### Screening crystals that contain tellurium for a target density

Among 15 crystals that contain tellurium, we look for one with a density of 7.8 g/cm³, within 0.1 g/cm³. The density is calculated with mBEEF in VASP for one candidate after another.

We start from the mean atomic mass of the candidates, known in advance and given in the following table.

| candidate | mean atomic mass (u) |
|---|---|
| CdTe (zinc blende) | 120 |
| GeSb2Te2Se2 (R-3m) | 104 |
| Rb2Te (antifluorite) | 100 |
| Mg2Cd3Te5 (I-4m2) | 102 |
| ZnAl2Te4 (P-42m) | 90 |
| Ga2TeSe2 (I4_1md) | 85 |
| MgTe (P4_2/mnm) | 76 |
| SnTe (R3m) | 123 |
| MgCd2Te3 (Pm) | 105 |
| ZnCdTe2 (P-4m2) | 108 |
| CaAl2Te4 (P-42m) | 86 |
| GeBi2Te2Se2 (R-3m) | 129 |
| GeTe (R3m) | 100 |
| Sn3Te2Se (I4/mmm) | 115 |
| Sc2GeTe2Se2 (R-3m) | 82 |

Among crystals that contain tellurium, a higher mean atomic mass has mostly gone together with a higher density in earlier results, and this guides our choice.

Starting with ZnAl2Te4, we obtain 4.8 g/cm³. The result is below the target. We therefore try GeBi2Te2Se2, with a higher mean atomic mass of 129 u, and obtain 7.8 g/cm³. The result for GeBi2Te2Se2, 7.8 g/cm³, meets the target. Two runs were needed in all.